### The volume per atom of CoCu2SnS4 (Fmm2) as a function of strain along [010] under uniaxial stress

The goal is a volume per atom of 19.425 Å³ for CoCu2SnS4 (Fmm2), with a tolerance of 0.010 Å³. We vary the strain along [010] under uniaxial stress and calculate each case with MACE-MPA-0 in MACE. The choice is restricted. Runs are possible at -3, -2, -1 and 0 %, and not at values in between.

We start at 0 %. The result is 19.497 Å³. Here the result is too high. Since stretching a crystal usually gives it more volume, we can tell where to look rather than guess. The next run uses −2 %, and it yields 19.361 Å³.

The last two runs define a straight line. It meets the target at about −1.1 %, so we take the nearest setting, −1 %. The result is 19.428 Å³. The result lies within the tolerance, so no further runs are needed.